The pressure at which the volume per atom of LaB6 (Pm-3m) equals 10.349 Å³, to within 0.020 Å³, is found by calculations in MACE with MACE-MPA-0. Only the following settings are available for calculation: 0, 2, 4, 6 and 8 GPa.

A first calculation at 6 GPa returns 10.106 Å³. With the value too low, the next setting is chosen on the side indicated by physics: pressure lowers the volume per atom. This gives 4 GPa, with the result 10.203 Å³. The last step went the right way but not far enough, so the next run is at 0 GPa, further on. It gives 10.402 Å³. The linear estimate from the last two runs is about 1.1 GPa. The next run is at the nearest setting, 2 GPa, and gives 10.301 Å³. Result: no setting is within the tolerance. The target 10.349 Å³ is bracketed by the neighbours 0 GPa and 2 GPa, but both miss it. Closest: 2 GPa, with 10.301 Å³. Linear estimate for the target: about 1.0 GPa.